Which of 13 films with (110) faces that contain nickel has a density of states near the Fermi level of 0.76 states/eV per atom, within 0.04 states/eV per atom? We answer this by calculating candidates one by one with r2SCAN in VASP 6.6.1. For each candidate the mean nearest-neighbour distance is already known from earlier calculations. These values are collected below.

\begin{tabular}{lrrr}
\hline
candidate & crystal structure & film & mean nearest-neighbour distance (Å) \\
\hline
MgGaNi2(110) & Heusler & 6.2 Å & 2.458 \\
NiPtRu2(110) & Pmmm & 6.5 Å & 2.516 \\
AlGaNi2(110) & Heusler & 8.1 Å & 2.433 \\
BeNi(110) & CsCl type & 7.3 Å & 2.220 \\
CoNi3Si4(110) & Pmc2\_1 & 8.5 Å & 2.230 \\
NbAlNi2(110) & Heusler & 8.4 Å & 2.466 \\
NiRu(110) & P4/mmm & 9.0 Å & 2.506 \\
Ni3Sn4(110) & C2/m & 11.4 Å & 2.544 \\
NiIrSiGe(110) & Pmm2 & 6.8 Å & 2.374 \\
NiW(110) & P4/mmm & 3.7 Å & 2.445 \\
NiPdSi2(110) & Pmm2 & 11.4 Å & 2.347 \\
NiCu2Ag(110) & P4mm & 5.7 Å & 2.448 \\
NiRu2Si2Ge(110) & P4/mmm & 8.4 Å & 2.441 \\
\hline
\end{tabular}

In earlier results for films with (110) faces that contain nickel, the mean nearest-neighbour distance and the density of states near the Fermi level mostly rise together, those with a larger mean nearest-neighbour distance having a higher density of states near the Fermi level. We follow this trend in choosing. For BeNi(110), the first candidate, the result is 0.46 states/eV per atom. Being below the target, this points to a larger mean nearest-neighbour distance, so we try NiPdSi2(110) at 2.347 Å. It yields 0.23 states/eV per atom. The result for NiPdSi2(110) moved away from the target, against the rule of thumb, so the mean nearest-neighbour distance is evidently not all that matters. Being below the target, this points to a larger mean nearest-neighbour distance, so we try NbAlNi2(110) at 2.466 Å. It yields 0.74 states/eV per atom. NbAlNi2(110) meets the target with 0.74 states/eV per atom, after three runs in total.